### Screening crystals that contain cadmium for a wanted elastic constant C12

Out of 14 crystals that contain cadmium, which one has an elastic constant C12 of 78.5 GPa, to within 5.0 GPa? I calculated the candidates one by one with r2SCAN+rVV10 in the unnamed code.

The table below lists the volume per atom of each candidate, as known from earlier calculations.

```
candidate,structure,volume per atom (Å³)
CdPbI4,P3m1,38.8
CdCl2,R-3m,24.7
La2MnCdO6,R-3,12.8
Al2CdS4,spinel,19.3
CdI2,R-3m,35.9
Cd2AsI,P3m1,33.0
Cr2CdS4,spinel,19.2
CdPbS2,P4/mmm,23.2
Cd2TeSe,P3m1,31.4
Be3CdO4,I-42m,8.7
CdSn2Se2S,P3m1,24.6
CdCoSe2,P-4m2,23.5
Mg3Cd,Cu3Au type,21.3
CdPbI4,R-3m,38.9
```

Earlier results for crystals that contain cadmium suggest that a larger volume per atom usually goes with a lower elastic constant C12, and we use that to guide the choice.

1. I started with CdPbS2, whose elastic constant C12 comes out as 65.2 GPa.
2. The value is below the target. A crystal with a smaller volume per atom is needed, so I took Al2CdS4 (volume per atom of 19.3 Å³), and it gives 79.2 GPa.

This crystal matches the target within tolerance, which ends the search.